### Choosing pressure to set the lattice parameter a of Ba2ZrTiO6 (Fm-3m)

I search for the pressure that brings the lattice parameter a of Ba2ZrTiO6 (Fm-3m) to 8.0947 Å ± 0.0100 Å, calculating with SevenNet-l3i5 in SevenNet 0.13.0. I can run calculations only at the following settings: 0, 5, 10, 15 and 20 GPa.

My first run is at 0 GPa. It gives 8.2817 Å. The value so far is too high. Since pressure usually shortens the lattice parameters, I moved to 5 GPa, which gives 8.1989 Å. A straight line through the last two runs reaches the target at about 11.3 GPa. The nearest available setting is 10 GPa, which gives 8.1262 Å. That moved toward the target without reaching it. The next run is further on, at 20 GPa, and gives 8.0045 Å. Runs at 10 GPa and 20 GPa enclose the target, so I go to 15 GPa. It gives 8.0617 Å. I found no setting that works. The target of 8.0947 Å lies between the results for 10 GPa and 15 GPa, which are neighbours in the list, yet both miss the tolerance. Closest: 10 GPa, with 8.1262 Å. Linear interpolation puts the target near 12.4 GPa.